## Among crystals with the half-Heusler structure: a crystal with a target Debye temperature

For 12 crystals with the half-Heusler structure, a Debye temperature of 186 K is sought, within 9 K. One candidate at a time is calculated, using MACE-MPA-0 in MACE.

Earlier work provides mean nearest-neighbour distance for each candidate, as listed in the following table.

```
candidate  mean nearest-neighbour distance (Å)
TiVSi                                    2.571
LiInSn                                   2.931
HfPtSi                                   2.636
ScAlAu                                   2.745
NiMoSi                                   2.422
RuMoSi                                   2.528
TiFeP                                    2.375
NbNiSi                                   2.449
AlCoNi                                   2.383
VRuSi                                    2.494
LiTbSi                                   2.711
IrMoSi                                   2.539
```

Earlier results are available for crystals with the half-Heusler structure. They show that those with a larger mean nearest-neighbour distance mostly have a lower Debye temperature, and the candidates are chosen accordingly. The first candidate is TiFeP. Its Debye temperature comes out as 394 K. The result is too high. A larger mean nearest-neighbour distance is therefore sought. ScAlAu is chosen (2.745 Å), and it gives 210 K. The value is too high. The next candidate, LiInSn, has a larger mean nearest-neighbour distance (2.931 Å). For it, 151 K is obtained. The search ends without a match. From the results so far and the search rule, the wanted crystal should have a mean nearest-neighbour distance between 2.745 Å and 2.931 Å. No untried candidate falls in this range. The closest result was obtained for ScAlAu, at 210 K.